## V2Te3 (R-3): which biaxial strain in the (0001) plane gave the density we were after

The question was at which biaxial strain in the (0001) plane the density of V2Te3 (R-3) would reach 6.54 g/cm³, within 0.01 g/cm³, and we answered it with PET-OMat-S calculations in UPET. Only the settings -2, -1, 0, +1 and +2 % are admissible for the calculations.

At 0 %, the starting point, the calculation gave 6.43 g/cm³. At this point the value was too low. We knew that stretching a crystal usually lowers its density, so we moved to -2 %, which gave 6.54 g/cm³. This result was close enough to the target of 6.54 g/cm³, and the search ended after two runs.